At what strain along [100] under uniaxial stress does the mean nearest-neighbour distance of MnPS3 (C2/m) reach 2.132 Å, within 0.001 Å? Calculations with rev-vdW-DF2 in VASP 6.6.1 answer this question. Runs are possible at -4.5, -3, -1.5 and 0 % and at no other setting.

The search starts at −3 %, where the value is 2.138 Å. The current value is too high. Since stretching a crystal usually moves its atoms apart, the setting should move accordingly. The next run uses −4.5 %. Its value is 2.132 Å. The result falls within the tolerance around the target. The search is complete after two runs.